This search determines which of 11 crystals that contain selenium reaches a band gap of 2.89 eV within 0.20 eV. The band gap is obtained with HISS+SOC in the unnamed plane-wave code, for one candidate per run.

The candidates and their mean nearest-neighbour distance, as obtained in earlier calculations:

| candidate | structure | mean nearest-neighbour distance (Å) |
|---|---|---|
| ZrSe | NiAs type | 2.73 |
| BaW2Se6 | C2/m | 2.53 |
| Li2Ga2SeS3 | C2 | 2.32 |
| GeSe2 | I-42d | 2.35 |
| GeSn2Se4 | C2/m | 2.74 |
| LiNbSe3 | R3c | 2.45 |
| ZnCu2GeSe4 | I-42m | 2.40 |
| Zr6TeSe5 | P-62m | 2.73 |
| LiGaSeS | I2_12_12_1 | 2.35 |
| SnSeS | P4/mbm | 2.49 |
| GeSn2Te2Se2 | C2/m | 2.85 |

For crystals that contain selenium, earlier results indicate that mean nearest-neighbour distance and band gap mostly move in opposite directions: a larger mean nearest-neighbour distance goes with a smaller band gap. This relation is used to select candidates. The first candidate is SnSeS. Its band gap is 0.00 eV. To raise the result, Li2Ga2SeS3 is chosen, whose mean nearest-neighbour distance is smaller (2.32 Å). Its value is 4.49 eV. Assuming a linear relation between the last two points gives 2.38 Å. The remaining candidate closest to this in mean nearest-neighbour distance is ZnCu2GeSe4 (2.40 Å). Its value is 1.32 eV. The value is too low. GeSe2, with its smaller mean nearest-neighbour distance of 2.35 Å, is calculated next and yields 2.95 eV. This is the crystal that was looked for. No further candidates are examined.